The task is to find the share of S replaced by O at which KYS2 (R-3m) has a lattice parameter a of 3.5511 Å, within 0.0300 Å. Calculations with PBEsol, run in VASP 6.6.1, provide the answer. The available runs cover 0, 25, 50, 75 and 100 % and nothing in between.

Starting from 100 %, the calculation gives 3.4373 Å. With the first run at an extreme setting already falling short, the search can move in one direction only. It continues with 75 % and obtains 3.5540 Å. This result falls inside the tolerance, and the search stops here. To hit 3.5511 Å exactly, interpolation between the runs suggests a setting of about 75.6 %.